### Search for a chosen band gap among crystals that contain gallium

Calculations with G0W0@PBE in VASP search 11 crystals that contain gallium for a band gap of 2.046 eV, within 0.070 eV. One candidate is calculated at a time. The crystal structures had been relaxed with PBE+D3(BJ) before these calculations. For all candidates, the mean atomic mass is known in advance. The values are as follows.

| candidate | mean atomic mass (u) |
|---|---|
| GaAlN2 (P-6m2) | 31 |
| GaInSe2 (Pm) | 86 |
| GaInTeS (R3m) | 86 |
| GaIn3TeSe3 (P3m1) | 97 |
| GaS (P6_3/mmc) | 51 |
| Al3GaTe2SeS (P3m1) | 65 |
| Ga2TeSe (P3m1) | 87 |
| Ga2SeS (P3m1) | 63 |
| GaSe (C2/m) | 74 |
| Ga4Se3S (Pm) | 68 |
| GaIn3Se4 (P1) | 91 |

Among crystals that contain gallium, a higher mean atomic mass mostly goes with a smaller band gap, according to earlier results. The search made use of this.

1. The first candidate is GaSe. Its band gap is 1.340 eV.
2. This is too low. A crystal with a lower mean atomic mass is next. This is GaS, with a mean atomic mass of 51 u. It gives 2.359 eV.
3. From the last two results, a linear estimate gives a mean atomic mass of about 58 u. The next candidate is Ga2SeS, with 63 u. It gives 2.075 eV.

This crystal is therefore the one sought.